Which of 10 crystals that contain arsenic has a maximum zone-centre phonon frequency without LO shift of 272.6 cm⁻¹, within 20.0 cm⁻¹? To answer this, candidates are calculated one after another using rev-vdW-DF2 in VASP. The volume per atom of each candidate is known from earlier calculations and is listed below.

| candidate | volume per atom (Å³) |
|---|---|
| Ag2PbAsI (P3m1) | 27.723 |
| AsP5 (Cm) | 20.038 |
| As4Se3 (R-3m) | 22.748 |
| ScInAsCl (R3m) | 29.298 |
| Al2TlAsC (P4mm) | 20.685 |
| LiAsO2 (P4mm) | 12.201 |
| BAs (P-6m2) | 18.308 |
| Ga2AsBr (R3m) | 28.267 |
| InAs (zinc blende) | 29.102 |
| AsI3 (P6_3) | 38.885 |

Earlier results for crystals that contain arsenic show that those with a larger volume per atom mostly have a lower maximum zone-centre phonon frequency without LO shift, and this guides the choice of candidates. The first candidate is LiAsO2, whose maximum zone-centre phonon frequency without LO shift comes out at 593.8 cm⁻¹. The result lies above the target. The next choice, As4Se3, has a larger volume per atom of 22.748 Å³ and gives 261.4 cm⁻¹. That matches the target of 272.6 cm⁻¹ to within tolerance, so this crystal is the one sought, found after two runs.